Target for this search: a band gap of 3.0 eV, within 0.1 eV, among 12 crystals of 5 elements. The candidates are calculated one by one with LDA in GPAW. All calculations start from geometries relaxed with r2SCAN. The mean atomic mass is already known for every candidate and is listed below.

```
candidate      structure  mean atomic mass (u)
MgZn2CdSeS3           Cm                  55.3
Cs2InAgCl2F4      I4/mmm                  63.5
Ta2V2Si4As3P        I4mm                  69.3
Al2Ga2SbAs2P        Aem2                  62.0
BaSrHfTiO6        P4/mmm                  54.7
AlGa3InAsP4           Cm                  55.0
Ta3Nb2VAs3P3          C2                  91.4
BaSrTiSnO6         F-43m                  48.8
Cd2Bi2S4IBr           Cm                  97.8
Al3Ga3SbAs3P2         Cm                  58.2
ZnAlInTe2S2           C2                  75.2
Ba4ZrTiSn2O12     I4/mmm                  55.9
```

Among crystals of 5 elements, a higher mean atomic mass has in earlier results mostly gone with a smaller band gap, and the selection is made accordingly. The search began with Al2Ga2SbAs2P. Its band gap came out as 0.6 eV. The result falls short of the target. The next candidate is therefore BaSrHfTiO6, whose mean atomic mass is lower at 54.7 u. Its result was 1.7 eV. Too low. Following the rule of thumb, BaSrTiSnO6 was chosen next for its lower mean atomic mass of 48.8 u, and it gave 3.0 eV. The result matches the target of 3.0 eV, so this is the crystal that was looked for. The search took three runs.